At which biaxial strain in the (001) plane does the in-plane stress of Li6BrClO2 (P4/mmm) reach 1.093 GPa, within 0.200 GPa? Calculations with MACE-MPA-0 in MACE are used to find out. For this, the options are -2, -1, +1 and +2 %, with nothing outside that list.

Run one is at -1 % and comes out at -1.136 GPa. The value so far is too low. Since more stretching needs more tensile stress, the next run uses +1 %, which gives 1.050 GPa. That is within tolerance of the target, so the search stops here after two runs.